The question was at which biaxial strain in the (001) plane the volume per atom of NaLaZr2O6 (I-42m) reached 13.93 Å³, within 0.04 Å³. I answered it with calculations using PBE in GPAW. Only the settings -2, -1, 0, +1 and +2 % were available for runs, so I could not check anything in between.

The first run, at 0 %, gave 13.72 Å³. The result so far was too low, and stretching a crystal usually gives it more volume. That pointed to +2 % as the next setting, which gave 14.11 Å³. The last two runs, joined by a straight line, pointed to about +1.1 %. The closest setting I could use was +1 %, and it gave 13.91 Å³. Since that was close enough to 13.93 Å³, no further runs were needed.

All runs mentioned so far are collected below in the order they were carried out.

| strain (%) | volume per atom (Å³) |
|---|---|
| 0 | 13.72 |
| 2 | 14.11 |
| 1 | 13.91 |